I wanted one of 10 films with (11-20) faces with an ionisation energy of 6.33 eV, within 0.05 eV. The candidates were calculated one by one with PBE+D3 in GPAW 26.7.0. The crystal structures were relaxed beforehand with a different method, PBE. These are the band gap values from earlier calculations, one per candidate:

| candidate | crystal structure | film | band gap (eV) |
|---|---|---|---|
| AlH3(11-20) | R-3c | 11.2 Å | 1.730 |
| GaInAsN(11-20) | P3m1 | 7.4 Å | 0.317 |
| MgZnCdTe3(11-20) | P3m1 | 9.1 Å | 1.773 |
| ZnS(11-20) | wurtzite | 3.8 Å | 3.325 |
| Zn2TeSe(11-20) | P3m1 | 8.4 Å | 1.852 |
| Cd2TeSe(11-20) | P3m1 | 6.8 Å | 1.644 |
| In3SbAsP(11-20) | P3m1 | 4.4 Å | 1.523 |
| ZnCdTe2(11-20) | P3m1 | 4.5 Å | 2.610 |
| Al2PN(11-20) | P3m1 | 7.0 Å | 1.533 |
| GaP(11-20) | – | 8 Å, P at the surface | 1.816 |

Earlier results for films with (11-20) faces show that a larger band gap mostly goes with a higher ionisation energy, so that's a useful guide for picking the next candidate.

The first calculation is for GaP(11-20). It gives 5.51 eV.

That's below the target. Next is ZnS(11-20), whose band gap is larger at 3.325 eV, and it gives 6.34 eV.

This one meets the target of 6.33 eV, so the search ends here after two runs.